Target: a maximum lasting d-shell moment of 1.9 μB, within 0.1 μB, among 9 crystals that contain manganese. Each candidate is calculated separately with PBEsol+DMFT in w2dynamics 1.1.5 on the bands of Quantum ESPRESSO 7.5. These runs start from structures that PBEsol had already relaxed. DMFT describes the paramagnet at 600 K. From earlier calculations, the maximum instantaneous d-shell moment of each candidate is already known:

| candidate | structure | max. instantaneous moment of a d shell (μB) |
|---|---|---|
| Mn4Co3Pt | P4/mmm | 3.694 |
| Mn4Co3Ni | P4/mmm | 3.562 |
| Mn4N | Pm-3m | 3.361 |
| Ba2TiMnSe6 | P-3m1 | 3.239 |
| MnFe3 | Fm-3m | 2.666 |
| Mn3Al | Cu3Au type | 2.596 |
| Mn3Al | P6_3/mmc | 2.384 |
| MnCrGe | P6_3/mmc | 2.224 |
| MnGaNi2 | I4/mmm | 3.534 |

For crystals that contain manganese, previous results show the maximum lasting d-shell moment is mostly larger where the maximum instantaneous d-shell moment is larger. We use this to pick the next candidate.

First candidate: Mn4Co3Ni. Its maximum lasting d-shell moment comes out at 3.4 μB.

The result is above the target, so the next candidate should have a smaller maximum instantaneous d-shell moment. MnFe3 has 2.666 μB and comes out at 1.9 μB.

This crystal fits the target of 1.9 μB. The search ends here.